The biaxial strain in the (110) plane that gives AlP (zinc blende) a chosen mean nearest-neighbour distance

The task is to find a biaxial strain in the (110) plane for AlP (zinc blende). At that biaxial strain in the (110) plane, the mean nearest-neighbour distance should be 2.3441 Å, within 0.0020 Å. Calculations with SevenNet-l3i5+D3(BJ) in SevenNet 0.13.0 answer this. The settings at which a calculation may be performed are restricted to -2.4, -1.2, 0, +1.2 and +2.4 %.

At 0 %, the first run yields 2.3587 Å. So far the result was too high. It is known that stretching a crystal usually moves its atoms apart. That pointed to -1.2 % as the next setting. The run gave 2.3434 Å. The target is 2.3441 Å, and this is within the tolerance. We stop here.